# Which of the crystals of space group I4/mmm has the wanted effective hole mass: work so far

This search covers 15 crystals of space group I4/mmm. The aim is an effective hole mass of 0.29 mₑ, with a tolerance of 0.04 mₑ, and the effective hole mass is computed with r2SCAN in VASP 6.6.1 for one candidate at a time. For each candidate, the band gap is known from previous calculations, as listed below.

```
candidate      band gap (eV)
MgSn2SeS2               0.65
YSc2AlN4                0.77
YSc2GaN4                0.91
Mg6CdO7                 2.06
Sc4InN5                 0.60
MgPb2TeSe2              0.74
CaS2                    1.55
Ca2ZrO4                 3.62
Ba2Sr2P2O               0.93
Ca4Bi2O                 1.20
NaAgS                   2.20
Ca4As2O                 1.58
Ba2SrHf4SnO12           3.92
MgPb2Te2Se              1.01
Cs2GeSnBr2Cl4           0.68
```

We let earlier results guide the search. For crystals of space group I4/mmm, those with a larger band gap have mostly shown a larger effective hole mass.

A first run for Ba2Sr2P2O yields 0.36 mₑ. The target lies lower, so we went to a crystal with a smaller band gap: MgPb2TeSe2, at 0.74 eV, which gives 0.27 mₑ. With this value inside the tolerance, the search is complete and this crystal is the answer.